## Search for a target effective hole mass among crystals of space group R3m that contain nitrogen

Using PBEsol in VASP, the effective hole mass is calculated for candidates from a set of 12 crystals of space group R3m that contain nitrogen, one after another, until one reaches 0.33 mₑ within 0.03 mₑ. For each candidate, the band gap has already been calculated. These values are given in the table that follows.

| candidate | band gap (eV) |
|---|---|
| CuCSN | 2.11 |
| CaSnNCl | 1.70 |
| Y2Sc3In2N7 | 0.79 |
| AlB4P4N | 0.96 |
| AlB4As4N | 0.64 |
| ScAl2GaN4 | 1.27 |
| AlB3P2N2 | 0.61 |
| Si3GeSn2N8 | 1.45 |
| NaAsBrN | 1.06 |
| ScBN2 | 2.46 |
| B5P3N2 | 0.40 |
| YAl2InN4 | 1.15 |

The choice is guided by earlier results for crystals of space group R3m that contain nitrogen, in which a larger band gap was mostly accompanied by a larger effective hole mass.

The first candidate is CuCSN, whose effective hole mass comes out as 0.64 mₑ. Since the result is above the target, a crystal with a smaller band gap is chosen next. This is CaSnNCl, whose band gap is 1.70 eV, and its result is 0.80 mₑ. With CaSnNCl, the result moves away from the target rather than toward it. The band gap is evidently not all that counts, and further candidates are needed. Because the last result is too high, the search moves to a crystal with a smaller band gap, namely ScAl2GaN4 (1.27 eV). The result is 0.68 mₑ. The value exceeds the target. The next choice is AlB4P4N, which has a smaller band gap of 0.96 eV, and the calculation gives 0.42 mₑ. A straight line through the last two results places the target at a band gap of about 0.85 eV. Of the remaining candidates, Y2Sc3In2N7 comes nearest, with 0.79 eV, and it gives 0.42 mₑ. This is too high, so the next candidate should have a smaller band gap: AlB4As4N, with 0.64 eV. It gives 0.32 mₑ. This is close enough to the target of 0.33 mₑ, and the search among the crystals ends here.